## A crystal with a target density of states near the Fermi level among crystals that contain lanthanum

Which of 10 crystals that contain lanthanum has a density of states near the Fermi level of 1.06 states/eV per atom, within 0.06 states/eV per atom? I calculated the density of states near the Fermi level for one candidate at a time, using r2SCAN in the unnamed plane-wave code.

Earlier calculations already give the volume per atom of every candidate. They are listed below.

```
candidate,structure,volume per atom (Å³)
LaY,P3m1,35.166
LaInPd,P-62m,24.177
Th3LaZn2,Fmm2,27.219
LaY4P5,R-3m,23.897
LaAl2Ga2,P-3m1,22.875
LaZnAuAs2,P3m1,22.816
LaI2,fluorite,40.323
LaInPt,P-62m,23.995
LaNbAlPbO6,F-43m,12.087
LaGa2Pd2,I4/mmm,19.706
```

In earlier results for crystals that contain lanthanum, the density of states near the Fermi level was mostly higher where the volume per atom was larger. I took this as the guide for the search. For LaZnAuAs2, the first candidate, the result is 0.05 states/eV per atom. Below the target. LaY has a larger volume per atom, 35.166 Å³, and gives 1.49 states/eV per atom. The value is too high, so a smaller volume per atom is needed. Th3LaZn2, at 27.219 Å³, gives 1.08 states/eV per atom. This crystal is the one being sought, so the search ends after three runs.